The task is to find, among 8 crystals of the Cu3Au type, one with a bulk modulus of 166 GPa, to within 8 GPa. Each candidate needs its own MACE-MPA-0 calculation in MACE 0.3.16.

The table below lists the mean nearest-neighbour distance of each candidate, taken from earlier calculations.

| candidate | mean nearest-neighbour distance (Å) |
|---|---|
| TaCo3 | 2.5836 |
| FeNi3 | 2.5084 |
| FePt3 | 2.7655 |
| LaIn3 | 3.3892 |
| TaAg3 | 2.9500 |
| Ti3Au | 2.8762 |
| FeCo3 | 2.5193 |
| YPb3 | 3.4539 |

Among crystals of the Cu3Au type, those with a larger mean nearest-neighbour distance mostly have a lower bulk modulus in earlier results, and this guides our choice.

YPb3 comes first, with a bulk modulus of 48 GPa.

Too low, so you choose Ti3Au, whose mean nearest-neighbour distance is smaller at 2.8762 Å. The calculation gives 137 GPa.

The last two points suggest, on a straight line, a mean nearest-neighbour distance of roughly 2.6880 Å. Among the remaining crystals FePt3 is closest, at 2.7655 Å. Its result is 248 GPa.

After three runs, the search stops. The results and the search rule put the mean nearest-neighbour distance of the wanted crystal between 2.7655 Å and 2.8762 Å. No untried candidate falls in this window, so the search returns no crystal. Of all results, Ti3Au comes closest, with 137 GPa.